Sifting through crystals that contain hafnium for a given effective electron mass

Among 11 crystals that contain hafnium, the aim is one with an effective electron mass of 0.399 mₑ, give or take 0.020 mₑ. The effective electron mass is calculated with LDA in GPAW for one candidate after another. Before these calculations, the crystal structures had been relaxed with PBEsol.

The table below lists the band gap of each candidate, taken from earlier calculations.

| candidate | band gap (eV) |
|---|---|
| Sr2HfTiO6 (P4/mmm) | 2.4 |
| Hf2SiGeO8 (I-4) | 4.4 |
| ZrHfO4 (P-4m2) | 4.2 |
| ZrHf3O8 (I-42m) | 4.3 |
| Ba3HfTi2O9 (P-3m1) | 2.1 |
| HfGeO4 (Cmmm) | 1.5 |
| Hf3SnO8 (I-42m) | 3.6 |
| HfGeO4 (Amm2) | 4.3 |
| HfSnPb2O6 (I4mm) | 2.3 |
| ZrHfPb2O6 (P4mm) | 2.1 |
| ZrHfPb2O6 (I4mm) | 2.1 |

A useful pattern holds for crystals that contain hafnium in earlier results: a larger band gap mostly comes with a larger effective electron mass.

First up is HfSnPb2O6, with a result of 0.315 mₑ. Since the value is below the target, Hf3SnO8 follows, its band gap of 3.6 eV being larger. It returns 0.709 mₑ. Joining the last two results with a straight line points to a band gap of roughly 2.6 eV. That makes Sr2HfTiO6, with 2.4 eV, the next choice. It returns 0.605 mₑ. After three runs, the search ends without a match. Judging by the results so far and the rule that steered the search, the crystal being sought should have a band gap between 2.3 eV and 2.4 eV, yet none of the untried candidates falls in that range. The nearest result came from HfSnPb2O6, at 0.315 mₑ.